**Finding the biaxial strain in its plane that gives VSnS4 (single layer) a chosen work function**

For VSnS4 (single layer), the aim is a work function of 5.99 eV, within 0.01 eV. The biaxial strain in its plane is varied, and each setting is calculated with PBEsol in the unnamed code. Runs can be carried out at -2, -1, 0, +1 and +2 %, and at no other setting.

The initial run is made at 0 % and gives 5.92 eV. This value is too low. One run does not show which way to move, so a second run is made at +1 %. It gives 5.99 eV. The target of 5.99 eV is thus met within the tolerance. The search ends after two runs.